## Effect of biaxial strain in the (001) plane on the strain normal to the plane of AlGa4InSb6 (Cm)

Calculations with r2SCAN in VASP 6.6.1 locate the biaxial strain in the (001) plane that brings the strain normal to the plane of AlGa4InSb6 (Cm) to -2.192 %, within 0.200 %. Results are available solely for -3, -1.5, +1.5 and +3 %.

At +1.5 % the result is -1.099 %.

The result is too high, and because a crystal that is stretched in a plane usually gets thinner across it, the correction points toward +3 %. The run there gives -2.148 %. As this lies within the tolerance, no further runs are needed. The search took two runs.